The task: find one of 14 crystals of space group P2_1/c whose density is 7.43 g/cm³, within 0.20 g/cm³. We calculate candidates one by one with MACE-MPA-0 in MACE 0.3.16.

The table gives the known mean atomic mass of each candidate.

| candidate | mean atomic mass (u) |
|---|---|
| CaLa2TiO6 | 46 |
| TaSN | 76 |
| ZrSiO4 | 31 |
| SiP2O7 | 20 |
| HfSiO4 | 45 |
| TaNO | 70 |
| CuP2 | 42 |
| HfZn2SnO6 | 52 |
| TiWO4 | 49 |
| La2Te2BrCl | 108 |
| TiSiO4 | 23 |
| WO3 | 58 |
| CuTe2Br | 100 |
| La2MgTiO6 | 45 |

Among crystals of space group P2_1/c, a higher mean atomic mass mostly goes with a higher density, as earlier results show. This guides our next pick.

The first candidate is CuP2. Its density comes out as 4.28 g/cm³. This is too low. So we pick a crystal with a higher mean atomic mass: TaSN, with 76 u. It gives 8.95 g/cm³. A straight line through the two latest results points to a mean atomic mass near 65 u. The remaining candidate closest to this is TaNO (70 u). The calculation yields 10.75 g/cm³. The result for TaNO moves away from the target. This goes against the rule of thumb. So the mean atomic mass is not all that counts. The search goes on. We need a lower value, so we move to a lower mean atomic mass. HfSiO4 has 45 u and gives 7.45 g/cm³. This is the crystal we are looking for, so the search ends.